**Identifying one of the crystals of space group P2_1/c with a specified band gap**

Among 14 crystals of space group P2_1/c, a crystal with a band gap of 1.4 eV is sought, within a tolerance of 0.2 eV. Each candidate is calculated in turn, with r2SCAN+D3(BJ) in VASP. Earlier calculations provide the mean nearest-neighbour distance for every candidate, as given in the following table.

```
candidate  mean nearest-neighbour distance (Å)
InI3                                      2.72
MnC2O6                                    1.35
C5Br4                                     1.61
Te3Cl2                                    2.59
P2S3                                      2.12
H3CF                                      1.15
ZnSnN2                                    2.02
P2Se3                                     2.28
GeBr4                                     2.28
H4C5                                      1.12
AuTeI                                     2.67
As2S3                                     2.27
SbTeI                                     2.91
H3CCl                                     1.23
```

Previous results for crystals of space group P2_1/c point to an opposing tendency, namely that a larger mean nearest-neighbour distance mostly accompanies a smaller band gap. This informs the choice.

The search began with C5Br4. Its band gap came out as 2.1 eV. As the value is too high, the search moved to a larger mean nearest-neighbour distance, choosing P2S3 (2.12 Å). The calculation gave 2.5 eV. The result for P2S3 moved away from the target, contrary to the rule of thumb. The mean nearest-neighbour distance is evidently not the sole factor. The search continues. As the value is too high, the search moved to a larger mean nearest-neighbour distance, choosing Te3Cl2 (2.59 Å). The calculation gave 1.5 eV. The result matches the target of 1.4 eV, so this is the crystal that was looked for. The search took three runs.